You vary the share of P replaced by Si for B6AsP5 (Cm) until its maximum gap near the Fermi level comes to 0.88 eV within 0.10 eV. The calculations run in VASP with r2SCAN. Only the settings 0, 6.67, 10 and 20 % are available for runs.

The first run, at 6.67 %, gives 1.23 eV. The value is above the target. A single run gives no direction, so you try 10 % next and get 1.14 eV.

A linear estimate from the last two runs points to about 19.6 %. You take the closest setting, 20 %, and get 0.60 eV. The target of 0.88 eV lies between the results for 10 % and 20 %, which are neighbours among the available settings. Neither result falls within the tolerance, so the search ends without a match. The closest is 10 % with 1.14 eV, and linear interpolation puts the target at about 14.8 %.